# Identifying a candidate with the required minimum direct gap among crystals that contain oxygen

The aim is to find which of 14 crystals that contain oxygen has a minimum direct gap of 2.846 eV, to within 0.100 eV. The minimum direct gap is calculated for one candidate at a time with PBE+D3(BJ) in SIESTA 5.4.2. The crystal structures were relaxed beforehand with PBEsol, a different method from the one used for the values here. For each candidate, the mean atomic mass is available in advance, as follows.

```
candidate             mean atomic mass (u)
SiO2 (I4_1/amd)                       20.0
MgZn3O4 (P3m1)                        35.6
Bi2SeO2 (I4/mmm)                     105.8
MgZn7O8 (P3m1)                        38.1
Al3GaO6 (R-3)                         24.7
Na2GeO2 (P2_12_12_1)                  30.1
ZnCdSn2O6 (R3)                        51.1
Al2GaInO6 (Pm)                        33.5
Na4PbO4 (P-1)                         40.4
KLaSn2O6 (P4/mmm)                     51.1
MgZnGe2O6 (R3)                        33.1
Si3GeO8 (Immm)                        23.7
GeO2 (rutile)                         34.9
Al4Bi2O9 (Pbam)                       44.7
```

The choice is guided by earlier results for crystals that contain oxygen, in which a higher mean atomic mass usually accompanies a smaller minimum direct gap.

The first candidate is Al4Bi2O9, whose minimum direct gap comes out at 2.717 eV. This is too low, so a crystal with a lower mean atomic mass comes next: Na4PbO4, whose mean atomic mass is 40.4 u. It gives 1.458 eV. The rule of thumb fails for Na4PbO4, whose result lies further from the target, so the mean atomic mass cannot be all that matters. The search continues from here. With the value below the target, a candidate with a lower mean atomic mass is needed, and Si3GeO8 (23.7 u) gives 3.673 eV. Drawing a straight line through the two latest results gives a mean atomic mass of about 29.9 u. Na2GeO2, with 30.1 u, is the nearest of those remaining and gives 2.800 eV. That matches the target of 2.846 eV to within tolerance, so this crystal is the one sought, found after four runs.